## Matching a target minimum direct gap among crystals that contain selenium

Which of 9 crystals that contain selenium has a minimum direct gap of 0.8 eV, within 0.1 eV? The minimum direct gap is calculated with r2SCAN in VASP, one candidate at a time. Structure relaxation was done separately, with PBEsol, ahead of the calculations reported here. Each candidate's mean atomic mass is already available. Here they are.

```
candidate          mean atomic mass (u)
Cd2SeSO6 (Pm)                      43.2
ZnCdSe2 (P3m1)                     83.9
Zn3Cd2SeS4 (R3m)                   62.8
ZnCdHgSe3 (P3m1)                  102.5
Cd5Te4Se (I-4)                    115.1
Pb3TeSeS (I4mm)                   143.4
In4Se3 (Pnnm)                      99.5
Mg2Cd4HgSe7 (R3m)                  89.4
BPSe4 (I-4)                        59.6
```

For crystals that contain selenium, earlier data suggest the mean atomic mass and the minimum direct gap mostly move in opposite directions: a higher mean atomic mass usually means a smaller minimum direct gap. This steers the search. For the first candidate, Zn3Cd2SeS4, the calculated minimum direct gap is 1.8 eV. The result is above the target. Moving to a higher mean atomic mass, we try Mg2Cd4HgSe7 (89.4 u), which gives 0.8 eV. This crystal fits the target, and the search ends here.